We have 12 crystals that contain oxygen and want the one whose elastic constant C44 is 9 GPa, give or take 2 GPa. Each candidate is calculated separately with PBE in VASP. Previous calculations have already provided the formation energy of all candidates, as shown here:

\begin{tabular}{lr}
\hline
candidate & formation energy (eV/atom) \\
\hline
YAlO3 (R32) & -3.11 \\
CsLiTeO4 (I-4) & -1.48 \\
BaZr2PbO6 (P4/mmm) & -2.88 \\
Mg4NbAlO8 (I-4) & -2.71 \\
MgCdSn2O6 (R3) & -1.75 \\
Al3BiO6 (R3) & -2.43 \\
SnO2 (I4\_1/amd) & -1.59 \\
Ti2GaCuO6 (R3) & -2.27 \\
Ba2HfTiO6 (Fm-3m) & -3.26 \\
Ba2TiPbO6 (Fm-3m) & -2.38 \\
Ba4Se3O (Pm-3m) & -2.01 \\
HfTiPb2O6 (Fm-3m) & -2.44 \\
\hline
\end{tabular}

Looking at earlier results for crystals that contain oxygen, the ones with a higher formation energy mostly show a lower elastic constant C44, so the formation energy serves as a guide in the choice.

For BaZr2PbO6, the first one tried, the elastic constant C44 is 70 GPa. That is too high, so the next candidate should have a higher formation energy: CsLiTeO4, with -1.48 eV/atom. It gives 8 GPa. So this crystal is the one, found after two runs.